This search finds the biaxial strain in the (100) plane that brings the Poisson's ratio of GeSiC2 (P-4m2) to 0.2025, with a tolerance of 0.0030. All runs were done with PBEsol in Quantum ESPRESSO. For this question, the choice is limited to -2, -1, 0, +1 and +2 %, since those are the only settings at which runs are possible.

Run 1 is at 0 % and yields 0.1780. That is too low, and a single run does not tell us which way to move. A second run at +1 % gives 0.1648. A linear estimate from the last two runs puts the target near -1.9 %. We run at -2 %, the closest available setting, and get 0.2026. That result is close enough to the target, and the search ends.